**CaMgCl4 (C2/m) with the strain along [010] under uniaxial stress varied to match a required minimum direct gap**

For CaMgCl4 (C2/m), the question was which strain along [010] under uniaxial stress would bring the minimum direct gap to 7.531 eV, within 0.006 eV. Runs with r2SCAN0 in the unnamed plane-wave code were made to settle it. Before these calculations, the crystal structures had been relaxed with PBE+D3(BJ). Only -1, 0, +1 and +2 % were open to calculation, so the answer had to be chosen from among these values.

We began at 0 % and obtained 7.615 eV. Too high, but one run alone did not reveal which way to move. A run at +1 % followed and gave 7.575 eV. Drawing a straight line through the last two results, we estimated the target at about +2.1 %. We ran at +2 %, the nearest available setting, and obtained 7.530 eV. This fell within the tolerance, so the search was complete after three runs.